The target is a band gap of 2.49 eV for CaSe (rock salt), within 0.01 eV. The corresponding biaxial strain in the (001) plane is located by a sequence of r2SCAN+rVV10 calculations in VASP 6.6.1. Runs can be performed at -1, 0, +1 and +2 % and at no other settings.

Starting at 0 %, the calculation returns 2.46 eV. As the result is too low and its dependence on the setting is not yet known, a second run follows at -1 %, which yields 2.41 eV.

The straight line through the two most recent results meets the target at roughly +0.6 %. At +1 %, the nearest setting that can be used, the calculation gives 2.49 eV. The target, 2.49 eV, is thus reached within the tolerance after three runs.